For HfTi3Si4 (Pm), we searched for the share of Si replaced by Ge that brings the lattice parameter a to 5.088 Å, allowing a deviation of 0.002 Å, using MACE-MPA-0 as implemented in MACE. Runs are available at 0, 6.25, 12.5 and 25 % and at no other settings.

A first run at 6.25 % returns 5.059 Å. The result is below the target, but from one run the direction to take is unclear. A run at 0 % gives 5.048 Å.

The linear estimate based on the last two runs is about 22.7 %. Running at 25 %, the nearest setting on offer, gives 5.088 Å. That result lies within the tolerance, and no further runs were needed. The search took three runs in total.